# Determination of the share of S replaced by Cl that gives HgS (zinc blende) a specified lattice parameter a

The search concerns HgS (zinc blende) and asks which share of S replaced by Cl brings its lattice parameter a to 6.068 Å, within 0.004 Å. The answer is obtained from PET-OMat-S calculations in UPET. Calculations are available only at 0, 3.7, 6.25 and 12.5 %.

A first calculation at 6.25 % yields 6.028 Å.

The value is lower than the target. To establish which way to proceed, a second calculation is performed at 3.7 %, which yields 6.016 Å.

The last two results, joined by a straight line, point to about 14.8 %. The nearest available setting is used, at 12.5 %, and gives 6.070 Å.

This lies within the tolerance, and no further runs are required.